### Worked example: the pressure at which Fe5Ni2Pt3 (P4/mmm) reaches a given mean nearest-neighbour distance

We wish to know the pressure at which the mean nearest-neighbour distance of Fe5Ni2Pt3 (P4/mmm) comes to 2.573 Å, give or take 0.002 Å. Calculations with MACE-MPA-0, carried out in MACE 0.3.16, will settle the question. We are restricted to the settings 0, 2.5, 5 and 10 GPa, since runs are possible at these and at no others.

A first calculation at 0 GPa yields 2.593 Å. As the current value is too high and pressure usually brings the atoms closer together, the search moves to 2.5 GPa. This gives 2.583 Å.

A straight line through the last two runs reaches the target at about 5.0 GPa. The nearest available setting is 5 GPa, which gives 2.573 Å. The value is now close enough to 2.573 Å, and no further runs are needed.